**The biaxial strain in the (100) plane that gives Nb2CN (Pmm2) a chosen density**

The task is to find the biaxial strain in the (100) plane that brings the density of Nb2CN (Pmm2) to 8.097 g/cm³, within 0.030 g/cm³. Each run uses PBE in the unnamed code. Runs are possible at -2, -1, 0, +1 and +2 % only.

The first run, at 0 %, gives 7.819 g/cm³. The value so far is too low. Since stretching a crystal usually lowers its density, the search moves to −2 %, which gives 8.087 g/cm³. With this result inside the tolerance, the search concludes after two runs.